## Searching crystals that contain barium for a given formation energy

A formation energy of -0.878 eV/atom, to within 0.100 eV/atom, is wanted from among 11 crystals that contain barium. The formation energy is worked out in MACE with MACE-MPA-0, one crystal at a time.

Each candidate has a known mean nearest-neighbour distance from earlier calculations. They are as follows.

```
candidate            mean nearest-neighbour distance (Å)
Ba2TaBiO6 (R-3)                                    2.202
Ba3Zr3In2C2 (P-4m2)                                2.669
BaHf3O6 (P4/mmm)                                   2.231
Ba2SrSi6 (C2/m)                                    2.702
Ba3CaAs2O (P4/mmm)                                 2.773
Ba2CaHf3O9 (Cmmm)                                  2.246
Ba2Sr7 (P-3m1)                                     4.160
BaSrCuO3 (Pmmn)                                    2.186
Ba2SrPb3O9 (Pm)                                    2.299
Ba2Ti3PbO9 (P4/mmm)                                2.165
BaPO3 (P2_1/c)                                     1.791
```

Earlier results for crystals that contain barium show that those with a larger mean nearest-neighbour distance mostly have a higher formation energy. This guides the choice here, though the rule is drawn from crystals that contain barium only.

For BaSrCuO3, the first candidate, the formation energy is -2.137 eV/atom.

That is too low, so next comes a crystal with a larger mean nearest-neighbour distance: Ba3CaAs2O, at 2.773 Å. It gives -1.320 eV/atom.

The result falls short. Choosing a larger mean nearest-neighbour distance leads to Ba2Sr7 (4.160 Å), which gives 0.008 eV/atom.

The search ended without a match. The results so far and the rule guiding the search put the mean nearest-neighbour distance of the wanted crystal between 2.773 Å and 4.160 Å. No untried candidate falls in that range. The closest result was that of Ba3CaAs2O, at -1.320 eV/atom.